Which pressure gives GeSnPbC (P3m1) the right volume per atom

The question here is at which pressure the volume per atom of GeSnPbC (P3m1) reaches 23.604 Å³, within 0.080 Å³. We'll answer it with rev-vdW-DF2 calculations in CP2K 2026.2. The runs are limited to 0, 1, 2 and 4 GPa, with nothing in between.

First try: 0 GPa, which gives 24.094 Å³. So far the result is too high. The physics helps here: pressure lowers the volume per atom. Following that, we pick 2 GPa, which comes out at 23.201 Å³. A linear estimate based on the last two runs says about 1.1 GPa. The nearest setting we have is 1 GPa, giving 23.621 Å³. This result meets the target within the tolerance, and with three runs made, we're finished.